Target density among crystals that contain lithium

The aim is to find a crystal among 9 crystals that contain lithium whose density is 6.2 g/cm³, accurate to 0.1 g/cm³. Candidates are run one at a time with PBE+D3(BJ) in the unnamed code.

The following table lists the candidates together with their mean atomic mass, known beforehand.

| candidate | mean atomic mass (u) |
|---|---|
| Li2AuF5 (Cmcm) | 38 |
| Li3AlGa2S6 (C2) | 32 |
| Li2SiPbO4 (Pmmm) | 39 |
| NaLiNb2Br12 (Pc) | 73 |
| LiYI2F2 (R3m) | 65 |
| LiHO (R3m) | 8 |
| LiTi3S6 (P-3m1) | 34 |
| LiNb2O5 (Pmmn) | 34 |
| LiBiO2 (P-6m2) | 62 |

For crystals that contain lithium, previous results suggest that the density is usually higher when the mean atomic mass is higher. This steers the search. For LiNb2O5, the first candidate, the calculated density is 4.6 g/cm³. The value falls short of the target, which points to a higher mean atomic mass. The next candidate is LiBiO2, with 62 u, giving 6.6 g/cm³. Too high, then, so we look for a lower mean atomic mass and pick Li2SiPbO4 (39 u). The result is 6.2 g/cm³. This is the crystal in question, found after three runs.